I searched 15 films with (010) faces for one with a surface energy of 0.733 J/m², allowing 0.080 J/m² either way. The surface energy of each candidate came from a separate PET-OMat-S calculation in UPET. The table below lists the mean nearest-neighbour distance for each candidate, as known from earlier calculations.

```
candidate         crystal structure    film  mean nearest-neighbour distance (Å)
Li3Al2GaO6(010)                C2/m   8.5 Å                               1.8997
Ga(010)                        Cmce   3.8 Å                               2.6549
Ta2Mo2AsP3(010)                  Cm   8.3 Å                               2.4566
FeCo2Pt3(010)                  C2/m   7.6 Å                               2.5786
Ge2Sn2Te3Se(010)                 Cm   8.6 Å                               2.7848
PbSnS2(010)                    Amm2   4.1 Å                               2.6446
AlGa2In2P5(010)                Imm2   7.9 Å                               2.4076
NiPdSiGe(010)                Pmc2_1  17.7 Å                               2.3783
CrB4(010)                      Pnnm   8.2 Å                               1.7708
RuTe2(010)                     Pnnm   9.6 Å                               2.5969
HfTiN(010)                     Cmmm   7.5 Å                               2.1254
Al2Ni3Sb2(010)                   Cm   9.8 Å                               2.4659
Al2SbAs(010)                     Cm   5.3 Å                               2.6740
PdSe2(010)                     Pa-3   6.3 Å                               2.4746
GaAlAs2(010)                     Cm   6.0 Å                               2.4678
```

Earlier results for films with (010) faces show that those with a larger mean nearest-neighbour distance mostly have a lower surface energy. That gives a sensible way to choose which candidate to try.

The first candidate is NiPdSiGe(010), and its surface energy comes out at 1.283 J/m².

This is more than the target, which points toward a larger mean nearest-neighbour distance. PdSe2(010), with 2.4746 Å, gives 0.181 J/m².

A linear estimate from the last two runs gives a mean nearest-neighbour distance of roughly 2.4264 Å. The nearest crystal still available is AlGa2In2P5(010) (2.4076 Å), with a result of 0.678 J/m².

This is close enough to the target of 0.733 J/m², so the search ends here, after three runs.